Given 8 crystals of space group P4_32_12, we look for one whose maximum atomic spin moment equals 2.6 μB within 0.1 μB, calculating candidates one by one with PBE+U in VASP 6.6.1. The volume per atom of each candidate is known from earlier calculations and is listed below.

```
candidate	volume per atom (Å³)
Ba2EuGe2	33.2
Na2Mn2O3	14.2
Tl2Co2O3	16.0
Mn2Tl2O3	17.5
Li2Co2O3	10.6
Li2Fe2O3	11.1
K2Ni2O3	15.2
Mn2Ag2O3	16.0
```

In earlier results for crystals of space group P4_32_12, crystals with a larger volume per atom mostly have a larger maximum atomic spin moment. This rule, which applies to crystals of space group P4_32_12, directs the search. Start with Mn2Tl2O3. The result is 4.5 μB. The value exceeds the target, so the choice moves to a smaller volume per atom. Li2Co2O3 (10.6 Å³) gives 2.6 μB. Since this agrees with the target 2.6 μB, the crystal sought has been found.